Calculations with r2SCAN in the unnamed code locate the strain along [001] under uniaxial stress at which the density of LaCo2B2 (I4/mmm) comes to 6.925 g/cm³, accepting a deviation of 0.006 g/cm³. We compute this quantity only at 0, +1, +2 and +3 %.

At 0 %, the calculation yields 7.008 g/cm³. With the current value too high, we turn to +2 %, because stretching a crystal usually lowers its density. This run yields 6.926 g/cm³. The result meets the tolerance, and no further runs are needed.